**Screening crystals of space group Cm for a target effective hole mass**

The search covers 16 crystals of space group Cm and looks for an effective hole mass of 0.73 mₑ within 0.10 mₑ. Each candidate is calculated in turn with PBEsol in CP2K.

The following minimum direct gaps come from earlier calculations on the candidates.

| candidate | minimum direct gap (eV) |
|---|---|
| Al3Ga2InSb6 | 0.41 |
| AlGa2BN4 | 2.74 |
| AlGa4InN6 | 1.48 |
| Sc2AlGaS5O | 0.65 |
| AlGa5P6 | 1.36 |
| KYCd2Cl8 | 3.08 |
| B4Sb2AsP | 0.91 |
| Al2Ga3InP6 | 1.22 |
| Al4Sb2AsP | 0.94 |
| AlGaIn2N4 | 0.51 |
| Zn2Cd2SeS3 | 1.10 |
| Ta2O5 | 3.26 |
| TaNb2VO10 | 1.01 |
| Zn4Te3S | 0.53 |
| Cd2PbTe2Se | 0.82 |
| Pt2Sn2SeS7 | 0.83 |

Within crystals of space group Cm, candidates with a larger minimum direct gap have mostly shown a larger effective hole mass in earlier results, which directs the selection.

Al4Sb2AsP comes first and gives 0.22 mₑ.

The result lies below the target, so the search moves to a larger minimum direct gap. AlGa5P6, at 1.36 eV, gives 0.28 mₑ.

To raise the result, AlGa4InN6 is tried, with a larger minimum direct gap of 1.48 eV. It gives 0.46 mₑ.

Since the value is too low, the next candidate is KYCd2Cl8, whose minimum direct gap is larger (3.08 eV). Result: 3.86 mₑ.

Since the value is too high, the next candidate is AlGa2BN4, whose minimum direct gap is smaller (2.74 eV). Result: 0.69 mₑ.

With this crystal the target 0.73 mₑ is met, and the search ends after five runs.